Among 12 crystals that contain palladium, one with a longitudinal speed of sound of 5.860 km/s, within 0.090 km/s, is sought. Calculations use PET-OMat-S in UPET, one candidate per run.

Earlier calculations provide the following volumes per atom for the candidates.

| candidate | structure | volume per atom (Å³) |
|---|---|---|
| ZrTiPdSi3 | Amm2 | 16.04 |
| Ni3Pd2IrSi3 | Amm2 | 12.65 |
| NiPdRuSi6 | Imm2 | 14.81 |
| CoPd3Pt2Si3 | Pm | 14.21 |
| Mn5Co4Pd | P4/mmm | 12.32 |
| NiPd2PtSi4 | Pm | 14.42 |
| InAuPd2 | P4/mmm | 17.11 |
| Co2PdSi6 | P-3m1 | 13.85 |
| Lu2Pd2Si | P4/mbm | 19.61 |
| Fe2Co7Pd | P3m1 | 11.55 |
| Ni3Pd3SiGe2 | Pm | 13.56 |
| Co6NiPdSi8 | R3 | 11.31 |

Among crystals that contain palladium, a larger volume per atom has mostly gone with a lower longitudinal speed of sound in earlier results. The search uses this to choose candidates.

The search starts with CoPd3Pt2Si3: longitudinal speed of sound is 4.502 km/s. Co6NiPdSi8 follows, chosen for its smaller volume per atom of 11.31 Å³. Result: 6.986 km/s. The last two results, joined by a straight line, point to a volume per atom of about 12.62 Å³. Next is Ni3Pd2IrSi3 (12.65 Å³): 5.442 km/s. Linear estimate: volume per atom near 12.29 Å³. The nearest remaining candidate, Mn5Co4Pd at 12.32 Å³, gives 5.943 km/s. This is close enough to 5.860 km/s. The crystal sought has been found after four runs.